## Finding the strain along [0001] under uniaxial stress at which GaInSbP (R3m) has a given uniaxial stress

The task is to find the strain along [0001] under uniaxial stress at which GaInSbP (R3m) has a uniaxial stress of −0.67 GPa. A deviation of 0.20 GPa is allowed. Each run is a calculation with PET-MAD-S 1.6, done in UPET. A calculation is possible at -1.6, -0.8, +0.8 and +1.6 %, but at no other setting.

Start with +1.6 %. The calculation returns 1.57 GPa. The value so far is too high. We know that more stretching needs more tensile stress. So the next setting is −0.8 %, on the side this points to. It gives −0.80 GPa. This value is close enough to the target of −0.67 GPa. The search stops here.